Calculations with PBE+D3(BJ) in VASP were used to find the pressure giving ZnPbTe2 (P-6m2) a density of 6.0 g/cm³, within 0.1 g/cm³. Runs were possible only at the following settings: 0, 0.5, 1, 1.5 and 2 GPa.

The run at 1.5 GPa came first and gave 6.5 g/cm³.

So far the value had been too high. It is known that pressure raises the density. On that basis 0.5 GPa was chosen next, and it gave 6.2 g/cm³.

The last two runs, joined by a straight line, met the target near -0.17 GPa. The next run used 0 GPa, as near as was available, and gave 6.0 g/cm³.

This was close enough to 6.0 g/cm³, and the search was closed after three runs.